For HfSiC2 (P6_3mc), the biaxial strain in the (0001) plane was sought at which the mean nearest-neighbour distance equals 1.938 Å to within 0.001 Å, using SevenNet with SevenNet-0. The runs are restricted to the settings -1.6, -0.8, 0, +0.8 and +1.6 %.

An initial calculation at -0.8 % resulted in 1.932 Å. As the result is too low and stretching a crystal usually moves its atoms apart, the search was moved accordingly. With 0 %, 1.935 Å was obtained.

A straight line through the last two runs reaches the target at about +0.80 %. The nearest available setting, +0.8 %, gave 1.938 Å. This lies within the tolerance, and the search was completed.